## Setting the lattice parameter a of Co (fcc) through the share of Co replaced by Pt

Which share of Co replaced by Pt brings the lattice parameter a of Co (fcc) to 3.707 Å? We accept anything within 0.040 Å. To find out, we run PET-OMat-S in UPET. Nothing between the listed points is computed. The available settings are 0, 12.5, 50, 87.5 and 100 %.

At 87.5 %, the first run gives 3.929 Å. The value is above the target. We do not yet know the direction, so the next run is at 50 %. That gives 3.775 Å. Still short of the target, though moving the right way. At 12.5 % we get 3.594 Å. The target 3.707 Å is between two neighbouring settings, 12.5 % and 50 %. Each result is outside the tolerance. The closer of the two is 50 %, which gives 3.775 Å. If we connect the two results with a straight line, it reaches the target at about 36 %.